## The band gap of GaAs (wurtzite) as a function of share of Ga replaced by Al

Using LDA in VASP, we search for the share of Ga replaced by Al that gives GaAs (wurtzite) a band gap of 0.644 eV, within a tolerance of 0.050 eV. Keep in mind that the runs are limited to 0, 25, 50, 75 and 100 %.

A first run at 0 % comes out at 0.514 eV.
We started at the edge of the range and landed too low. From here the search can only go one way, so we try 25 %. This gives 0.658 eV.
That meets the target, so we stop after two runs.
An interpolation between the runs puts the exact 0.644 eV at about 22.6 %.